We search 16 crystals of four elements for one with a band gap of 3.54 eV within 0.20 eV, calculating band gap with WC in Quantum ESPRESSO for one candidate at a time. Geometries were taken from a preceding r2SCAN relaxation. Known values of mean atomic mass for all candidates are as follows.

| candidate | structure | mean atomic mass (u) |
|---|---|---|
| Ba2MnTeO6 | Fm-3m | 55 |
| Sc3Al3Ga2P8 | Cmm2 | 38 |
| ZrHf2CN | R3m | 95 |
| Na3SeO4F | I4/mcm | 26 |
| Ti4Co4NiRu | P4/mmm | 59 |
| MgCdSi2As4 | I-4 | 62 |
| ZrHfSi2O8 | Cm | 38 |
| RbAlC2O6 | R-3 | 23 |
| Ba2MnMoO6 | Fm-3m | 52 |
| In2CdGeAs4 | I-42m | 89 |
| Sb2TeSeS | Cc | 96 |
| NaLaSi2O6 | P4/mmm | 31 |
| Ta3SbN4O4 | Cm | 65 |
| Ba2TiNbO6 | P4/mmm | 51 |
| SrSn2PbO6 | P4/mmm | 63 |
| SrTi2PbO6 | P4/mmm | 49 |

Previous results for crystals of four elements establish a tendency for the band gap to be smaller where the mean atomic mass is higher. The search makes use of this. Initial candidate: Ba2MnMoO6, with 0.00 eV. The value falls short of the target. Na3SeO4F, whose mean atomic mass is lower at 26 u, is calculated next. It gives 3.63 eV. This is the crystal that was sought, and the search ends.